Our task is to find the strain along [001] under uniaxial stress at which AlGa2InP4 (Pm) has a transverse strain of 0.23 %, within 0.05 %. We shall do this by running PBE calculations in VASP 6.6.1. Each calculation has to use one of the settings listed here: -2, -1, +1 and +2 %.

The first run, at +2 %, gives -0.45 %. At the moment the value is too low. It helps to recall that a crystal that is stretched in one direction usually shrinks across it. Following this, we choose +1 %, and the result is -0.23 %. A linear estimate from the last two runs points to about -1.1 %. The nearest setting we can use is -1 %, and it gives 0.23 %. That falls within the tolerance, and the search is complete.